# Target effective hole mass: a search among crystals of space group R3m

Search over 14 crystals of space group R3m. Target effective hole mass: 0.15 mₑ within 0.02 mₑ. Each candidate is a separate PBE+D3 calculation in CP2K. Earlier calculations give the band gap for every candidate. These values are listed here.

```
candidate    band gap (eV)
Al2AsP               1.466
Al5B2As5P2           0.463
Al5In2As5P2          0.848
Al2In3As4P           0.308
Al4As3P              1.487
Ga2AsP               0.775
AuSbSeS              0.459
CuCSN                2.106
Al6GaN7              2.832
CuSeCN               1.754
CuTeCN               1.287
Al2SeS               1.288
AlBSbAs              0.797
ZnCdTe2              0.667
```

Known trend for crystals of space group R3m: band gap and effective hole mass mostly rise together. The choice of candidates follows this.

Candidate 1 is Al5In2As5P2. The calculated effective hole mass is 0.22 mₑ.

Too high. So the next pick has a smaller band gap. ZnCdTe2, with 0.667 eV, gives 0.15 mₑ.

This is the crystal the search was for. The search ends.